## Finding the biaxial strain in the (10-10) plane that gives CdZnS2 (P3m1) a chosen mean nearest-neighbour distance

At which biaxial strain in the (10-10) plane does the mean nearest-neighbour distance of CdZnS2 (P3m1) reach 2.4249 Å, within 0.0010 Å? Calculations with vdW-DF-C09 in SIESTA answer this. Calculations are available only at 0, +1, +2 and +3 %.

At +1 %, the first result is 2.4082 Å.

The result so far was too low. Since stretching a crystal usually moves its atoms apart, the next run used +3 %. It gave 2.4252 Å.

This is within the tolerance, and the search ended.